Below, the share of Zr replaced by Nb is varied for ZrB2 (P6/mmm) until its volume per atom lies within 0.1 Å³ of 9.6 Å³. The calculations were done in Quantum ESPRESSO with PBE. Results can be looked up for the settings 0, 33.3, 66.7 and 100 %, but not for any intermediate setting.

The first run, at 100 %, gives 9.3 Å³.

The first run was made at an extreme setting, and the result was below the target. Only one side of the range is left to try. With 33.3 % the value is 9.9 Å³.

A straight line through the last two runs reaches the target at about 67 %. The nearest setting available is 66.7 %, which gives 9.6 Å³.

With this result the target of 9.6 Å³ is met, and the search ends.